This search looks for the biaxial strain in the (110) plane at which Si (diamond) has a band gap of 0.94 eV, within 0.01 eV. Each run uses HSE06@PBE in GPAW 26.7.0. The crystal structures were relaxed with PBEsol before these calculations. Runs are available only at 0, +1.2, +2.4 and +3.6 %.

The search starts at +1.2 %. The result is 1.04 eV. The value is above the target. The direction is not yet known. A second run at +3.6 % gives 0.85 eV.

The last two runs, joined by a straight line, point to about +2.5 %. The next run is at +2.4 %, the nearest setting. It gives 0.93 eV. This is within the tolerance of the target, so the search stops.

Each run described above appears in the table below. The order is the order of computation.

| strain (%) | band gap (eV) |
|---|---|
| 1.2 | 1.04 |
| 3.6 | 0.85 |
| 2.4 | 0.93 |